## The in-plane stress of MnCo3 (P4/mmm) as a function of biaxial strain in the (001) plane

For MnCo3 (P4/mmm), we want the biaxial strain in the (001) plane at which its in-plane stress equals −3.6 GPa within 0.4 GPa. Runs with PBEsol in VASP 6.6.1 settle this. Calculations were possible only at -2, -1, +1 and +2 %.

The search begins at +1 %, with a result of 2.1 GPa.

The value so far is too high. Since more stretching needs more tensile stress, the next setting should lie on the side that corrects this, so we try −2 %, which gives −3.6 GPa.

The result is within the tolerance, so the search is complete after two runs in total.